This search covers 12 crystals of space group Pmmm. The target transverse speed of sound is 2.5 km/s, within 0.1 km/s. Candidates are calculated one after the other with PBEsol in VASP.

For every candidate, the mean atomic mass is known in advance. It is listed below.

| candidate | mean atomic mass (u) |
|---|---|
| CoNiRu2 | 79.94 |
| ZnAgPt2 | 140.85 |
| Ge4TeSe2S | 76.02 |
| Li5MoAsPN | 27.84 |
| CuAuPd4Sn2 | 115.45 |
| Ti2SiSnO8 | 30.88 |
| Pb4TeSe2S | 143.30 |
| YScIn2N4 | 52.44 |
| TiTaAl2 | 70.70 |
| FePd3 | 93.78 |
| BaSrHfTiO6 | 54.73 |
| Sn4TeSe2S | 99.06 |

Earlier data on crystals of space group Pmmm: mean atomic mass and transverse speed of sound mostly move in opposite directions. So a higher mean atomic mass points to a lower transverse speed of sound. This guides the selection.

Run 1 is for Li5MoAsPN. It gives 3.9 km/s. Above the target. Next candidate: CoNiRu2, with a higher mean atomic mass of 79.94 u. Result: 3.7 km/s. Too high. So the next candidate has a higher mean atomic mass. This is CuAuPd4Sn2, at 115.45 u. Result: 1.7 km/s. A straight line through the last two results puts the target at a mean atomic mass of about 101.25 u. Of the candidates left, Sn4TeSe2S comes nearest with 99.06 u, and it gives 2.0 km/s. This is too low. The next choice is FePd3, whose mean atomic mass is lower, at 93.78 u. It gives 2.5 km/s. The result is within the tolerance. This crystal is the answer. The search took five runs.